The question here is the biaxial strain in its plane at which GeSb2Te4 (single layer) attains a band gap of 0.357 eV, within 0.010 eV, and it is answered by calculations with MS2 in GPAW 26.7.0. Prior to the calculations, PBEsol was used to relax the crystal structures. Runs could be performed at 0, +0.75, +1.5 and +3 % and at no other settings.

Starting at 0 %, the value obtained is 0.425 eV. With the first run placed at the extreme end of the range and its result too high, the search could only move in one direction. +0.75 % was therefore tried next, giving 0.359 eV. That result is within the tolerance, and no further runs were needed.